Here, 8 crystals of three elements are candidates. One of them should have a band gap of 1.5 eV, within 0.1 eV. The candidates are calculated one by one with r2SCAN+D3(BJ), using GPAW. Before these calculations, the structures had been relaxed with LDA.

The candidates are listed below, with their known mean atomic mass.

| candidate | mean atomic mass (u) |
|---|---|
| Al3AsP2 (Imm2) | 36 |
| Ga2GeTe (R3m) | 85 |
| CsZn2Al2 (I4/mmm) | 64 |
| Ga3As2P (Imm2) | 65 |
| NaGe3P3 (Pmc2_1) | 48 |
| Rb2Sn2O3 (R-3m) | 65 |
| Li2CuBi (Heusler) | 72 |
| GaCuSe2 (I-42d) | 73 |

Earlier results for crystals of three elements show that those with a higher mean atomic mass mostly have a smaller band gap. This is used to guide the choice. The first candidate is Ga2GeTe. Its band gap comes out as 0.0 eV. Too low a value is found. Next comes CsZn2Al2, whose mean atomic mass is lower, at 64 u. The result is 0.0 eV. The value is too low. The next candidate, Al3AsP2, has a lower mean atomic mass (36 u). For it, 1.8 eV is obtained. The value is too high. The next candidate, NaGe3P3, has a higher mean atomic mass (48 u). For it, 1.3 eV is obtained. Among the untried candidates, none has a mean atomic mass between 36 u and 48 u. This interval is where the wanted crystal is expected, given the results so far and the search rule. The search is therefore ended without a hit. The closest value was 1.3 eV, for NaGe3P3.